For SiGe2 (Pmn2_1), the question was at which strain along [001] under uniaxial stress its mean nearest-neighbour distance would equal 2.4197 Å, to within 0.0008 Å. Runs with MACE-MPA-0 in MACE 0.3.16 were made to answer it. The calculations were restricted to the settings -4.5, -3, -1.5 and 0 %, and no other values were accessible.

At 0 %, the first run gave 2.4214 Å. The result up to this point had been too high. As stretching a crystal usually moves its atoms apart, -1.5 % lay on the side that should correct this, and it gave 2.4174 Å. No setting met the tolerance. The neighbouring settings -1.5 % and 0 % bracketed the target of 2.4197 Å, and the nearer result came from 0 %, at 2.4214 Å. Linear interpolation between them placed the target at about -0.6 %.